### Finding the strain along [11-20] under uniaxial stress that gives Hf2Se3S (P3m1) a desired band gap

To find out which strain along [11-20] under uniaxial stress gives Hf2Se3S (P3m1) a band gap of 0.920 eV, within 0.010 eV, we carry out a series of HSE06 calculations in PySCF 2.15.1. The crystal structures had been relaxed beforehand with PBE+D3(BJ). Calculations are available only at the following settings: -1.2, 0, +1.2 and +2.4 %.

We begin at 0 % and obtain 1.087 eV. Since the result is too high and one point says nothing about the trend, we add a run at +2.4 %. It gives 1.125 eV.

The last step went the wrong way, so we go to the other side, to −1.2 %, which gives 0.915 eV. The result lies within the tolerance of the target value, so no further runs are needed.

Each run mentioned above appears in the table that follows, listed in the sequence in which it was made.

```json
[
  {"strain (%)": 0, "band gap (eV)": 1.087},
  {"strain (%)": 2.4, "band gap (eV)": 1.125},
  {"strain (%)": -1.2, "band gap (eV)": 0.915}
]
```